The task is to find the thickness of a film with (0001) faces at which Li3Bi (P6_3/mmc) has a band gap of 0.55 eV. A deviation of 0.02 eV is allowed. Each run is a calculation with PBE, done in CP2K. Structure relaxation was done earlier, with PBEsol. The runs can be done at 4.2, 8.5, 12.7 and 16.9 Å. No other settings are possible.

First, a run at 4.2 Å. This gives 0.95 eV. Step 2. The value from the first run is too high. That run used an end setting, so all remaining settings lie on one side of it. We take 8.5 Å next. The result is 0.89 eV. The direction was right. The step was too small. A run at 12.7 Å gives 0.66 eV. This is closer, but the target is not yet reached. We go further, to 16.9 Å. There we get 0.56 eV. The result lies within the tolerance. We are done after four runs.

The next table sums up every run described above. The order is the order of the runs.

```
thickness (Å)	band gap (eV)
4.2	0.95
8.5	0.89
12.7	0.66
16.9	0.56
```